Finding a target estimated Vickers hardness within crystals of three elements

Among 11 crystals of three elements, we look for an estimated Vickers hardness of 5.6 GPa, allowing a tolerance of 0.3 GPa. The estimated Vickers hardness is computed with MACE-MPA-0 in MACE, one candidate at a time.

Earlier calculations provide the bulk modulus for every candidate. These values are collected below.

```
candidate	bulk modulus (GPa)
Si5Ge4C (R3m)	79
Si3GeC2 (Imm2)	154
Ga4Sb3As (P-43m)	50
SiGe7Sn2 (R3m)	63
Ga2SbP (P-4m2)	60
Si4GeC (P3m1)	85
GaBP2 (R3m)	95
SiGe2Sn (P-4m2)	57
Al4InSb5 (R3m)	49
Al4As3P (P-43m)	89
Si3GeC2 (I-4m2)	144
```

Earlier results for crystals of three elements show a tendency for the estimated Vickers hardness to be higher when the bulk modulus is higher. This is used to guide the selection.

The search begins with SiGe7Sn2. Its estimated Vickers hardness is 4.4 GPa. Because this is too low, the search moves to Si5Ge4C, a crystal with a higher bulk modulus of 79 GPa. Its result is 5.7 GPa. The search thus ends with this crystal, which meets the target within the tolerance.